Task: find which of 10 crystals of three elements has a band gap of 4.49 eV, within 0.20 eV. The band gap is calculated for one candidate at a time with MS2 in GPAW. The table lists the mean nearest-neighbour distance for each candidate, taken from earlier calculations.

| candidate | structure | mean nearest-neighbour distance (Å) |
|---|---|---|
| SiGeO4 | F-43m | 1.634 |
| BaAuAs | P-6m2 | 2.903 |
| CdZnS2 | P-4m2 | 2.398 |
| Si4GeC3 | P-43m | 1.999 |
| Si3Ge4Sn | Amm2 | 2.427 |
| LiAgO | half-Heusler | 2.314 |
| LiMg2Au | Heusler | 2.827 |
| LiInTe2 | P-4m2 | 2.750 |
| LiGa6Pd | P4/mmm | 2.586 |
| TiSiO4 | F-43m | 1.659 |

In earlier results on crystals of three elements, mean nearest-neighbour distances and band gaps mostly move in opposite directions, a larger mean nearest-neighbour distance going with a smaller band gap. The search relies on this.

1. Si3Ge4Sn comes first and gives 0.38 eV.
2. The result lies below the target, so the search moves to a smaller mean nearest-neighbour distance. SiGeO4, at 1.634 Å, gives 4.46 eV.

This is the crystal being looked for. The search ends after two runs.